NbAs (I4_1md) and its maximum zone-centre phonon frequency without LO shift: a scan of biaxial strain in the (001) plane

Runs with PBEsol in GPAW are used to determine the biaxial strain in the (001) plane at which NbAs (I4_1md) has a maximum zone-centre phonon frequency without LO shift of 289.6 cm⁻¹, within 2.0 cm⁻¹. Results can only be obtained for -2.4, -1.2, 0, +1.2 and +2.4 %.

A first run at 0 % yields 272.5 cm⁻¹.

Too low, but with only one point the direction is unclear. A second run at -2.4 % gives 289.0 cm⁻¹. The result is within the tolerance, and no further runs are needed.